The aim was to find which of 14 crystals that contain sulfur had a minimum direct gap of 1.47 eV, within 0.07 eV. The minimum direct gap was calculated with MS2 in GPAW 26.7.0 for one candidate at a time. The table below gives the formation energy of every candidate, as known from previous calculations.

```
candidate     structure  formation energy (eV/atom)
Zn4TeSeS2            Cm                       -0.62
GaCuS2         P6_3/mmc                       -0.37
Cd4TeSeS2            Cm                       -0.55
MgHgS2            P-4m2                       -0.88
Pb2SeS           P4/mmm                       -0.52
BeCdSeS             R3m                       -0.75
LiAgS      half-Heusler                       -0.65
Li2ScAsS4          C2/m                       -1.29
MgCd2SeS2          P3m1                       -0.90
Mg4TeSeS2            Cm                       -1.34
MgCdSeS             R3m                       -1.03
Ga4SeC2S            I-4                       -0.08
Al4SeC2S            I-4                       -0.60
Pb3TeSeS           P3m1                       -0.46
```

In earlier results for crystals that contain sulfur, crystals whose formation energy was higher mostly had a smaller minimum direct gap. Candidates were chosen with this in mind. The search began with Li2ScAsS4, which gave a minimum direct gap of 2.12 eV. The value lay above the target, so the search moved to a higher formation energy. For MgCd2SeS2, with -0.90 eV/atom, the calculation gave 1.86 eV. A straight line through the last two results put the target at a formation energy of about -0.31 eV/atom. Of the candidates left, GaCuS2 came nearest, at -0.37 eV/atom, and it gave 0.93 eV. A linear estimate based on the last two results gave a formation energy of about -0.68 eV/atom. The candidate LiAgS, with -0.65 eV/atom, was closest and resulted in 0.71 eV. Contrary to the rule of thumb, the calculation for LiAgS led away from the target. The formation energy was therefore not a complete guide. To raise the result, a candidate with a lower formation energy was selected, namely MgHgS2 (-0.88 eV/atom). It gave 1.48 eV. This result identified the crystal that had been sought, after five runs.